Which share of Al replaced by Ga gives AlN (rock salt) a volume per atom of 9.16 Å³ within 0.06 Å³? Calculations with PBEsol in ABINIT answer this. No settings other than 0, 25, 50, 75 and 100 % can be run.

The search begins at 25 %, with a result of 8.58 Å³.

The value is below the target. To see the direction of change, the next run is at 75 %, which gives 9.15 Å³. With 9.15 Å³ at 75 %, the target of 9.16 Å³ is reached in two runs.